## Matching a prescribed degree of spin polarisation near the Fermi level within crystals that contain titanium

Calculations with PBEsol in FLEUR, carried out for one candidate at a time, are used to find which of 9 crystals that contain titanium has a degree of spin polarisation near the Fermi level of 65.0 % within 2.0 %. The geometries used here come from an earlier relaxation with LDA.

For each candidate, the mean atomic mass is available in advance:

```
candidate	mean atomic mass (u)
TiFeNiRe (P4mm)	87.15
TiFeCoRe (P4mm)	87.21
HfTiVO6 (P3m1)	41.48
TiCo2Sn (Heusler)	71.11
TiFeIrRe (P4mm)	120.54
TiClF (P6_3/mmc)	34.10
NaTiSeS (Pmm2)	45.47
TiFeRhRe (P4mm)	98.21
TiMn2AuO4 (Pmmm)	52.34
```

Earlier results for crystals that contain titanium show that those with a higher mean atomic mass mostly have a lower degree of spin polarisation near the Fermi level. This trend guides the choice of candidates.

The initial calculation, for HfTiVO6, yields 100.0 %.

This is too high, so a crystal with a higher mean atomic mass is taken next: TiCo2Sn, whose mean atomic mass is 71.11 u. It gives 20.9 %.

By a linear estimate, the target corresponds to a mean atomic mass of about 54.59 u. TiMn2AuO4, whose mean atomic mass of 52.34 u is nearest among the remaining candidates, yields 64.2 %.

The result matches the target of 65.0 % within the tolerance, so this is the crystal that was looked for.